The aim is to find, among 15 crystals that contain gallium, one whose volume per atom is 14.953 Å³ to within 0.700 Å³. Each candidate is calculated in turn with MACE-MPA-0, using MACE. The following table gives the known mean atomic mass of each candidate.

| candidate | structure | mean atomic mass (u) |
|---|---|---|
| Sc2AlGaIn2N6 | Cm | 41.7 |
| ErGa5Co | P4/mmm | 82.1 |
| CaLaGaO4 | I4mm | 44.7 |
| Sc6Ga2O | Fm-3m | 47.2 |
| Al2Ga3P5 | R3m | 41.8 |
| GaCuPt | half-Heusler | 109.4 |
| ScAl3Ga2B2N8 | Cm | 24.9 |
| SrYGaO4 | I4mm | 44.3 |
| Al2GaN3 | Cmc2_1 | 27.6 |
| Sr3La3Ga2O10 | Fmm2 | 54.4 |
| LuAl2GaO6 | Cm | 39.5 |
| GaIn3As4 | Pmm2 | 89.2 |
| GaAlSb2 | F-43m | 85.1 |
| NaGa4 | I4/mmm | 60.4 |
| Li3Ga2Ag3 | P-6m2 | 60.5 |

For crystals that contain gallium, earlier calculations suggest that the mean atomic mass and the volume per atom tend to rise together: a higher mean atomic mass mostly means a larger volume per atom. That guides which candidate to try.

First up is CaLaGaO4, with a volume per atom of 13.062 Å³. Too low a value calls for a higher mean atomic mass. The candidate Sr3La3Ga2O10, with 54.4 u, is calculated next and gives 14.861 Å³. That matches the target of 14.953 Å³, and the search ends after two runs.